## Matching a set substitution energy among germanium-doped crystals

Which of 11 germanium-doped crystals has a substitution energy of 0.8 eV, within 0.1 eV? The substitution energy is calculated with PBEsol in the unnamed plane-wave code, one candidate at a time.

The distance to the site's neighbours of each candidate, known from earlier calculations:

```
candidate,crystal structure,defect,mean distance to neighbours (Å)
MgGa2SiN4,I-42m,"Ge-doped, cell of 40 atoms",1.91
B2PN,P3m1,"Ge-doped, cell of 36 atoms",1.96
PbTiO3,P4mm,"Ge-doped, cell of 40 atoms",2.55
AlFeCo2,Heusler,"Ge-doped, cell of 32 atoms",2.42
KNbO3,Amm2,"Ge-doped, cell of 40 atoms",1.96
FeNi3,Cu3Au type,"Ge-doped, cell of 32 atoms",2.50
BeAg2SiS4,I-4,"Ge-doped, cell of 40 atoms",2.24
NiSb,NiAs type,"Ge-doped, cell of 32 atoms",2.52
Co,hcp,"Ge-doped, cell of 36 atoms",2.49
CoNi3Si4,Pm,"Ge-doped, cell of 32 atoms",2.44
Ni3Cu3Sb2,P-4m2,"Ge-doped, cell of 32 atoms",2.58
```

Guide for germanium-doped crystals, from earlier results: a larger distance to the site's neighbours mostly comes with a lower substitution energy.

Ge-doped Co is run first and yields −0.6 eV. Below the target. A smaller distance to the site's neighbours is tried with Ge-doped BeAg2SiS4 (2.24 Å), which gives 1.0 eV. Above the target. A larger distance to the site's neighbours is tried with Ge-doped AlFeCo2 (2.42 Å), which gives 0.4 eV. After three runs, the search stops without a result. The results so far and the rule behind the search put the distance to the site's neighbours of the wanted crystal between 2.24 Å and 2.42 Å. No untried candidate lies in that range. The closest result was Ge-doped BeAg2SiS4, with 1.0 eV.